Control of maximum atomic spin moment in MnCoNi2 (Pmmm) by biaxial strain in the (001) plane

This memo describes a search for the biaxial strain in the (001) plane at which MnCoNi2 (Pmmm) has a maximum atomic spin moment of 2.511 μB, with a tolerance of 0.010 μB. The calculations use LDA in SIESTA 5.4.2. The calculations were performed on structures that had been relaxed beforehand with PBEsol. Calculations are available only at the following settings: -1.5, -0.75, 0, +0.75 and +1.5 %.

The starting point is 0 %. The result there is 2.538 μB. The value is too high, and one run alone does not indicate the direction of change. A second run at +1.5 % gives 2.631 μB. From a straight line through the previous two points, the target should be reached at roughly −0.44 %. The next run, at −0.75 %, gives 2.489 μB. No setting is found. The target of 2.511 μB falls between the results of −0.75 % and 0 %, which are adjacent settings, and neither is within the tolerance. The result for −0.75 %, 2.489 μB, is the closer of the two. Linear interpolation gives about −0.41 % as the setting that would meet the target.